The question here is at which biaxial strain in the (001) plane the Drude plasma energy of LaSe (rock salt) reaches 5.542 eV, within 0.007 eV. Calculations with r2SCAN in the unnamed code answer it. For the crystal structures, a relaxation with another method, PBEsol, was done first. One thing to be aware of is that the setting cannot be varied freely. Runs are possible at 0, +0.5, +1 and +1.5 % and at no other values.

A first run at 0 % gives 5.673 eV. Starting at an extreme setting has a useful consequence here: the value was too high, so every remaining candidate lies on the same side. The next run used +0.5 % and returned 5.628 eV. From the last two runs, a linear estimate gives about +1.46 %. Taking the nearest available setting, +1.5 %, the result is 5.542 eV. This result is within the tolerance, which ends the search.